**Searching crystals that contain sulfur for a target minimum direct gap**

Among 15 crystals that contain sulfur, which one has a minimum direct gap of 1.70 eV, to within 0.10 eV? Each candidate is calculated in turn with optB88-vdW, using CP2K 2026.2. The geometries come from an earlier relaxation with PBEsol.

The following table gives the known mean atomic mass for each candidate.

| candidate | structure | mean atomic mass (u) |
|---|---|---|
| Zn5SeS4 | R3m | 53 |
| Li6HS2I | C2 | 23 |
| LiGaS2 | Pna2_1 | 35 |
| Mg3Zn5SeS7 | P3m1 | 44 |
| Hf4SeS7 | R3m | 85 |
| TiZnCu2S4 | I-42m | 46 |
| TiAg4S4 | I-42m | 68 |
| TiSO5 | Pnma | 23 |
| ZnS | R3m | 49 |
| BiSbS3 | C2 | 85 |
| GaInS3 | R3c | 56 |
| ZnCd4Se3S2 | Imm2 | 82 |
| Zn5TeSe2S2 | Imm2 | 68 |
| Li4TiS4 | I-42m | 23 |
| In2S3 | R-3c | 65 |

Previous work on crystals that contain sulfur shows that a higher mean atomic mass mostly comes with a smaller minimum direct gap, which gives us a sensible order in which to try the candidates.

The first candidate is Li4TiS4, whose minimum direct gap comes out at 2.82 eV. The result is above the target, so we move to a crystal with a higher mean atomic mass. We choose TiZnCu2S4 (46 u), which gives 0.81 eV. From a straight line through the two most recent results, we need a mean atomic mass of about 36 u. LiGaS2, with 35 u, is the closest of the remaining candidates and gives 2.89 eV. A linear estimate from the last two results suggests a mean atomic mass of about 41 u. Among those left, Mg3Zn5SeS7 is nearest, with 44 u. Its result is 1.72 eV. This crystal meets the requirement, so no further candidates need to be checked.